The task is to find the pressure at which Cs2TiCl6 (Fm-3m) has an effective electron mass of 2.2 mₑ, within 0.1 mₑ. Calculations with PBEsol, run in VASP, provide the answer. The available runs cover 0, 1.5, 3, 4.5 and 6 GPa and nothing in between.

A first run at 0 GPa returns 2.5 mₑ. The search began at one boundary of the settings, where the value proved too high. Moving to the only side left, it tries 3 GPa and finds 1.9 mₑ.

The last two results, joined by a straight line, suggest about 1.5 GPa. At 1.5 GPa, the nearest setting on offer, the value is 2.1 mₑ. This lies close enough to the target to end the search.